Among 10 crystals that contain vanadium, one with a longitudinal speed of sound of 6.41 km/s is wanted, to within 0.20 km/s. The longitudinal speed of sound is obtained for each candidate in turn with PBEsol, using the unnamed plane-wave code.

Earlier calculations provide the volume per atom of every candidate, as listed in the following table.

```
candidate          volume per atom (Å³)
HfTaVC3 (Imm2)                    10.68
TaV2N3 (R32)                       9.19
Zr2Ta2VN5 (P-6m2)                 10.73
Ta3VO10 (P1)                      11.52
VMoN2 (P312)                       9.12
TiV3Al2C2 (P3m1)                  12.11
TiV2CN2 (P-6m2)                    8.95
HfVWC2 (R3m)                      11.80
ZrHf2VN4 (P3m1)                   10.77
Nb7V (I4/mmm)                     16.97
```

Earlier results for crystals that contain vanadium show that those with a larger volume per atom mostly have a lower longitudinal speed of sound. This trend, which holds for crystals that contain vanadium, guides the choice of candidates.

First, VMoN2 is calculated, giving a longitudinal speed of sound of 9.19 km/s.

Since the result exceeds the target, TiV3Al2C2 is chosen next for its larger volume per atom of 12.11 Å³. Its value is 8.59 km/s.

The result is above the target, which points to a crystal with a larger volume per atom. Nb7V, whose volume per atom is 16.97 Å³, gives 5.08 km/s.

The search was closed after three runs without a match. On the results so far and the rule guiding the search, the crystal sought should have a volume per atom between 12.11 Å³ and 16.97 Å³, yet none of the untried candidates falls within that interval. The closest value found was that of Nb7V, at 5.08 km/s.